## Which of the crystals of space group C2/m has the desired minimum direct gap?

The task is to find, among 10 crystals of space group C2/m, a crystal with a minimum direct gap of 1.5 eV, give or take 0.1 eV. Calculations with PBEsol, carried out in SIESTA 5.4.2, are made for one candidate after another. It should be kept in mind that the geometries come from a prior relaxation with LDA. The following table gives the known mean atomic mass of each candidate.

| candidate | mean atomic mass (u) |
|---|---|
| LiNbO3 | 30 |
| Ga4Hg11P4Cl16 | 91 |
| Lu3In2N5 | 82 |
| Zn3SnO4 | 47 |
| CaZn3O4 | 38 |
| Al2O3 | 20 |
| Zn3CdO4 | 47 |
| Pb2SeS | 131 |
| Y6ScInN8 | 50 |
| MgZn3O4 | 36 |

Among crystals of space group C2/m, a higher mean atomic mass has mostly gone together with a smaller minimum direct gap in earlier results, and the search uses this to decide which candidate to try. Taking CaZn3O4 first, we obtain 2.1 eV. Since the value lies above the target, we turn to a crystal with a higher mean atomic mass, namely Y6ScInN8 with 50 u, and obtain 0.6 eV. Because the last value is too low, the next candidate should have a lower mean atomic mass. Zn3SnO4, at 47 u, is chosen and yields 1.4 eV. Because this result meets the target of 1.5 eV within the tolerance, this crystal is the one the search was after.